## Tuning the ionisation energy of Li2O (Pnma) by thickness of a film with (001) faces

For Li2O (Pnma), the thickness of a film with (001) faces that gives an ionisation energy of 4.87 eV, within 0.01 eV, is sought with HSE12s calculations in VASP. The geometries come from an earlier relaxation with HSE06. Available settings for runs: 5.8, 8.7, 11.7 and 14.6 Å, and none in between.

The search starts at 5.8 Å and gets 4.68 eV. The first run used the extreme setting and gave a value that is too low, so only settings on one side remain. The next is 11.7 Å, which gives 4.93 eV.

The results at 5.8 Å and 11.7 Å bracket the target. At 8.7 Å, between them, the result is 4.87 eV. This is within tolerance of the target, 4.87 eV, and the search ends after three runs.